The aim of this search is an effective electron mass of 0.21 mₑ within 0.02 mₑ among 10 crystals of space group P4/mmm that contain oxygen. The effective electron mass of each candidate was calculated individually with PBE in FLEUR MaX-R8.1. All calculations used structures that had previously been relaxed with PBEsol. From earlier calculations, I have the following values of minimum direct gap for the candidates.

```json
[
  {"candidate": "LuYAl2O6", "minimum direct gap (eV)": 3.65},
  {"candidate": "Y2ScAlO6", "minimum direct gap (eV)": 2.63},
  {"candidate": "KLaSn2O6", "minimum direct gap (eV)": 2.09},
  {"candidate": "Lu2ScAlO6", "minimum direct gap (eV)": 2.96},
  {"candidate": "LuBi2ClO4", "minimum direct gap (eV)": 1.58},
  {"candidate": "Cs2TaNbO6", "minimum direct gap (eV)": 1.40},
  {"candidate": "CaZr2SnO6", "minimum direct gap (eV)": 2.73},
  {"candidate": "LuYSc2O6", "minimum direct gap (eV)": 2.51},
  {"candidate": "SrSn2PbO6", "minimum direct gap (eV)": 2.37},
  {"candidate": "BaHf2PbO6", "minimum direct gap (eV)": 3.59}
]
```

Earlier results for crystals of space group P4/mmm that contain oxygen show that those with a larger minimum direct gap mostly have a larger effective electron mass. I used this to guide the choice of the next candidate. Starting with SrSn2PbO6, I obtain 0.24 mₑ. Because this is too high, I picked KLaSn2O6 next, with a smaller minimum direct gap (2.09 eV). The calculation yields 0.21 mₑ. The search therefore ends here, with this crystal as the one sought.